The search looks among 9 crystals of the WC type for one with a phonon-limited resistivity at 300 K of 15 μΩ cm, within 1 μΩ cm. Each candidate is calculated in turn with PBEsol in the unnamed plane-wave code.

Earlier calculations give the Fermi velocity of each candidate. The table below lists them.

| candidate | mean Fermi velocity (×10⁵ m/s) |
|---|---|
| AgPd | 6.8 |
| CuAg | 11.0 |
| AlNi | 6.2 |
| RhRu | 4.7 |
| LiPt | 8.7 |
| WGe | 4.9 |
| ZnPt | 7.1 |
| AlRu | 6.0 |
| PtRu | 3.7 |

In crystals of the WC type, the Fermi velocity and the phonon-limited resistivity at 300 K mostly move in opposite directions, as earlier results show. Those with a higher Fermi velocity thus tend to have a lower phonon-limited resistivity at 300 K. This guided the search.

1. LiPt is calculated first. Its phonon-limited resistivity at 300 K comes out as 4 μΩ cm.
2. The value is too low. The search moves to a lower Fermi velocity. RhRu, with 4.7 ×10⁵ m/s, gives 9 μΩ cm.
3. The result is below the target. So the next candidate has a lower Fermi velocity: PtRu, at 3.7 ×10⁵ m/s. It gives 19 μΩ cm.

Of the values computed in three runs, the one for PtRu (19 μΩ cm) came closest. By those results and the search rule, the wanted crystal should have a Fermi velocity between 3.7 ×10⁵ m/s and 4.7 ×10⁵ m/s. No untried candidate falls there, so the search ends without a result.